The aim is to identify, among 11 crystals of space group P-43m, one whose density equals 6.351 g/cm³ within 0.100 g/cm³. Each candidate is calculated separately in SevenNet using SevenNet-0.

The values of the mean atomic mass, known beforehand for all candidates, are given in the table below.

```
candidate    mean atomic mass (u)
ZnCd3Te4                   114.13
In4Bi3As                   145.14
Na3CaLuSe4                  66.66
Al4Sb3P                     63.02
Ti4Ni3PtGe4                 71.10
GaIn3P4                     67.26
Si5Ge3                      44.79
Cd4Se3S                     89.83
Be4Te3O                     54.36
Y4ZnN4O                     49.30
Ti4H3F5                     24.12
```

The search is guided by earlier results for crystals of space group P-43m: in these, a higher mean atomic mass is mostly accompanied by a higher density. Calculated first, Cd4Se3S gives a density of 5.143 g/cm³. This lies below the target. With its higher mean atomic mass of 114.13 u, ZnCd3Te4 is calculated next and gives 5.476 g/cm³. With the value too low, In4Bi3As is chosen next for its higher mean atomic mass of 145.14 u. The calculation returns 6.406 g/cm³. This lies within the tolerance around the target of 6.351 g/cm³, so this crystal is the one sought. The search required three runs.